## Adjusting the pressure to obtain a chosen minimum direct gap for HfSnO4 (Cmmm)

The aim is to find the pressure at which the minimum direct gap of HfSnO4 (Cmmm) reaches 5.117 eV, within 0.010 eV. Calculations with PBE0@PBE in GPAW are used to answer this. The crystal structures used here had been relaxed beforehand with PBEsol. Only the settings 0, 2.5, 5 and 7.5 GPa were available for the runs.

We start at 0 GPa, where the calculation yields 4.918 eV.
The opening run sat at one end of the available settings, and the value it produced was too low. The remaining candidates all lie on one side, so 5 GPa comes next. Its result is 5.118 eV.
This meets the target of 5.117 eV within the tolerance, so the search stops after two runs.
By interpolation between the results, a value of exactly 5.117 eV corresponds to about 4.97 GPa.